We searched 16 crystals that contain indium for one with a band gap of 2.3 eV, within 0.1 eV. Each candidate was calculated in turn with WC in ABINIT. Before these calculations, the structures were relaxed with PBEsol.

For each candidate, the table gives the known mean atomic mass.

| candidate | mean atomic mass (u) |
|---|---|
| AlInO3 (P6_3/mmc) | 38 |
| In2SbP (R3m) | 96 |
| InAlSb2 (P-4m2) | 96 |
| YSc2InN4 (P2/m) | 44 |
| In4SbAs2P (Cm) | 95 |
| GaInN2 (C2/m) | 53 |
| AlInAs2 (P-4m2) | 73 |
| LiInW2O8 (P2) | 51 |
| ScZr2InN4 (Cmmm) | 50 |
| ScGa2InO6 (P3m1) | 40 |
| GaInCu2O4 (P-3m1) | 47 |
| AlGaIn2O6 (R3) | 42 |
| In2O3 (R-3c) | 56 |
| Y2ScInN4 (P4mm) | 49 |
| AlGaIn2S5O (Cm) | 50 |
| Sc2AlInO6 (Cm) | 33 |

We guided the choice by a trend seen in earlier results for crystals that contain indium. Those with a higher mean atomic mass mostly show a smaller band gap.

1. AlGaIn2S5O was calculated first. It gives 0.7 eV.
2. The value is too low. The next candidate, Sc2AlInO6, has a lower mean atomic mass of 33 u and gives 3.3 eV.
3. The linear estimate for the mean atomic mass is 40 u. Among those left, ScGa2InO6 is closest, at 40 u. Its value is 1.9 eV.
4. A straight line through the last two results puts the target at a mean atomic mass of about 38 u. Of the remaining candidates, AlInO3 comes nearest (38 u). It gives 2.3 eV.

This crystal meets the target of 2.3 eV, and the search ends.